This section searches 12 germanium-doped crystals that contain silicon for a change in volume per atom of 0.339 %, with a tolerance of 0.040 %. The change in volume per atom of each candidate is computed in turn with VASP at the PBEsol level.

For each candidate, the distance to the site's neighbours is already known from earlier calculations and is shown in the table.

| candidate | crystal structure | defect | mean distance to neighbours (Å) |
|---|---|---|---|
| Hf3Si3N8 | C2 | Ge-doped, cell of 28 atoms | 1.938 |
| Ti5Si3 | P6_3/mcm | Ge-doped, cell of 32 atoms | 2.719 |
| Si3Sn | R3m | Ge-doped, cell of 28 atoms | 2.516 |
| CoNi3Si2 | Pmc2_1 | Ge-doped, cell of 24 atoms | 2.428 |
| Sc2AlSi2 | P4/mbm | Ge-doped, cell of 30 atoms | 2.637 |
| NbSi2 | P6_422 | Ge-doped, cell of 27 atoms | 2.861 |
| Mo5SiB2 | I4/mcm | Ge-doped, cell of 32 atoms | 2.622 |
| ZnHgSiSe4 | I-4 | Ge-doped, cell of 35 atoms | 2.391 |
| HfSiO4 | I4_1/amd | Ge-doped, cell of 36 atoms | 2.105 |
| TiSiN2O | Cc | Ge-doped, cell of 30 atoms | 1.813 |
| CoNiSi4 | P4/nmm | Ge-doped, cell of 48 atoms | 2.557 |
| Li2Si | R-3m | Ge-doped, cell of 24 atoms | 2.325 |

Earlier results for germanium-doped crystals that contain silicon show that those with a larger distance to the site's neighbours mostly have a smaller change in volume per atom. This was used to guide the choice.

Starting with Ge-doped CoNiSi4, the calculated change in volume per atom is 0.482 %.

The result is too high, so a crystal with a larger distance to the site's neighbours is chosen next: Ge-doped Mo5SiB2, with 2.622 Å. It gives 0.515 %.

This result for Ge-doped Mo5SiB2 does not follow the rule of thumb, as it is further from the target. Other factors besides distance to the site's neighbours must matter. Since the value is too high, the next candidate should have a larger distance to the site's neighbours. Ge-doped Ti5Si3 (2.719 Å) is chosen and gives 0.350 %.

Ge-doped Ti5Si3 gives 0.350 % and meets the target after three runs.